We looked for the volume per atom that brings the band gap of BeTe (zinc blende) to 3.14 eV (tolerance 0.01 eV), calculating with PBE0 in VASP 6.6.1. Calculations can only be run at the following settings: 19.979, 20.404, 20.829, 21.254, 22.097, 22.628 and 22.632 Å³.

The first run, at 20.829 Å³, gives 3.12 eV. That is too low, and one run does not show which way to go, so we tried 22.097 Å³ next, which gives 3.27 eV. Between 20.829 Å³ and 22.097 Å³ the target must be crossed, so 21.254 Å³ comes next. It gives 3.18 eV. The target of 3.14 eV is bracketed by 20.829 Å³ and 21.254 Å³, which sit next to each other among the settings. Neither result is within the tolerance. 20.829 Å³ is the nearer, at 3.12 eV, and a straight line between the two reaches the target at about 20.971 Å³.